**The Debye temperature of crystals that contain platinum: a search for a target value**

Our question: which of 10 crystals that contain platinum has a Debye temperature of 189 K, within 9 K? We calculate the Debye temperature for one candidate at a time, with PET-OMat-S in UPET 0.3.1. We already know the volume per atom of every candidate from earlier calculations. Here they are.

| candidate | volume per atom (Å³) |
|---|---|
| Pt3SiGe (Cmcm) | 15.93 |
| Fe2Co7Pt (P3m1) | 11.68 |
| Ni3PtW (Cm) | 12.71 |
| PtRhPb4 (I422) | 23.74 |
| CoNi2PtB4 (Pm) | 8.72 |
| CoPtTe2 (P-3m1) | 19.91 |
| Fe4Ni2PdPt (P4/mmm) | 12.56 |
| CoNiPt2 (P3m1) | 13.60 |
| PtIrSi (half-Heusler) | 15.28 |
| MnFeNi4Pt2 (Pmm2) | 12.54 |

For crystals that contain platinum, past results show a trend. When the volume per atom is larger, the Debye temperature is mostly lower. We let this guide the search.

First up: CoNiPt2. We get a Debye temperature of 297 K. Above the target, so the next candidate should have a larger volume per atom. CoPtTe2, at 19.91 Å³, gives 192 K. We have found the crystal we were looking for. The search is over.